Goal: among 11 crystals that contain hydrogen, a crystal with a density of 2.5 g/cm³ (within 0.1 g/cm³). Each candidate was run singly with r2SCAN+D3(BJ) in the unnamed plane-wave code. The mean atomic mass of each candidate was already known:

| candidate | mean atomic mass (u) |
|---|---|
| H2C5S2N2 (P2_1/c) | 14 |
| H2C9S2N2Cl2 (P-1) | 16 |
| H4SeCN2 (Pmc2_1) | 15 |
| H7C11N (P2_1/c) | 8 |
| H8C16S3 (P2_12_12_1) | 11 |
| TeH3C4 (P2_1/c) | 22 |
| H2C4NO (P2_1/c) | 10 |
| H6C14SN2OF2 (P-1) | 11 |
| CdH14C14N2Cl2O (P-1) | 12 |
| H4C9SN2 (C2/m) | 11 |
| H6Se4C13 (P-1) | 21 |

Among crystals that contain hydrogen, a higher mean atomic mass had mostly gone with a higher density in earlier results. The search was steered by this.

Run 1 was on H2C9S2N2Cl2. The density came to 2.0 g/cm³. Since the value was too low, the next candidate needed a higher mean atomic mass. H6Se4C13, at 21 u, was run and gave 2.5 g/cm³. The value fell within the tolerance, so the search ended with this crystal.